Using GLLB-SC in GPAW 26.7.0, we look for the biaxial strain in the (11-20) plane that gives GaN (wurtzite) a minimum direct gap of 2.629 eV, within 0.030 eV. The structures used here are not relaxed with the present method but had been relaxed earlier with PBE. Calculations are available only at the following settings: -1.2, 0, +1.2 and +2.4 %.

A first calculation at 0 % yields 2.899 eV.

The value is too high. Since one run alone does not show which way to go, we make a second at +1.2 %, which gives 2.631 eV. The result meets the target of 2.629 eV within the tolerance, which ends the search after two runs.